The task is to find, among 11 crystals of space group P4/mmm, a crystal with a c-axis phonon-limited resistivity at 300 K of 16 μΩ cm give or take 1 μΩ cm. We work through the candidates one by one, using r2SCAN in the unnamed plane-wave code.

Earlier calculations give us a starting point: the Drude plasma energy of each candidate, shown in the table below.

```
candidate  Drude plasma energy (eV)
Al3PtRu2                       5.60
WMo2                           7.63
ZrTaAl2                        5.34
AuPdSn4                        6.88
Pt3Rh                          7.53
TiAl3Ni2                       4.49
TiAl2Cu                        4.68
Al3Ni2Pt                       6.77
AuPd                           6.56
PdPt                           7.69
NbAl3Ni2                       4.86
```

We can use what earlier results tell us about crystals of space group P4/mmm. In these, the ones with a higher Drude plasma energy mostly have a lower c-axis phonon-limited resistivity at 300 K, and this steers the search.

We begin with AuPd, which gives 3 μΩ cm. Too low. The next candidate should have a lower Drude plasma energy, so we pick TiAl3Ni2, with 4.49 eV, and get 17 μΩ cm. This is the crystal we were looking for.